The lattice parameter c of PdPBr (P2_12_12_1) is to be brought to 7.1227 Å (tolerance 0.0200 Å) by varying the share of P replaced by As. Each run uses PBE in VASP 6.6.1. Available settings for the runs: 0, 25, 50, 75 and 100 %. No other values can be run.

Run 1, at 75 %, gives 6.8835 Å. Below target. To find the direction, a second run at 25 %: 6.7869 Å. The value moved away from the target, so the next run is at 100 %, on the opposite side. It gives 7.1254 Å. The target was 7.1227 Å, and this result is within tolerance. Done. Interpolation between runs puts exactly 7.1227 Å at about 99.7 %.